## Using the pressure to reach a target lattice parameter b for Pd2Ru3Si3Ge2 (Cmmm)

The task: find the pressure at which Pd2Ru3Si3Ge2 (Cmmm) has a lattice parameter b of 21.314 Å, give or take 0.008 Å. Calculations with r2SCAN, run in VASP 6.6.1, will answer it. In this tutorial, the only settings we can run are 0, 1.5, 3 and 4.5 GPa.

To begin, a run at 0 GPa yields 21.430 Å. So far the value is too high. Since pressure usually shortens the lattice parameters, the next setting should lie on the side this points to, so we try 1.5 GPa. It gives 21.372 Å. Next, we draw a straight line through the last two points. It meets the target near 3.0 GPa, so we run at 3 GPa, the closest setting, and get 21.316 Å. Since this lies within the tolerance, no further runs are needed.